## Setting the volume per atom of ScTi3N4 (Pm-3m) by adjustment of the biaxial strain in the (001) plane

For ScTi3N4 (Pm-3m), the aim is a volume per atom of 9.809 Å³, within 0.030 Å³, and the quantity to be varied is the biaxial strain in the (001) plane. The calculations were carried out at the PET-OMAD-S level in UPET. Calculations are, however, available only at -2, -1, 0, +1 and +2 %, so the answer must be drawn from these settings alone.

The first run, at 0 %, gives 9.653 Å³.

+1 % is the setting taken next. The reasoning is straightforward: the value is at present too low, and stretching a crystal usually gives it more volume. At +1 % the calculation gives 9.820 Å³.

With the target met to within the tolerance, nothing further is required.

The runs, interpolated, suggest that 9.809 Å³ itself corresponds to approximately +0.93 %.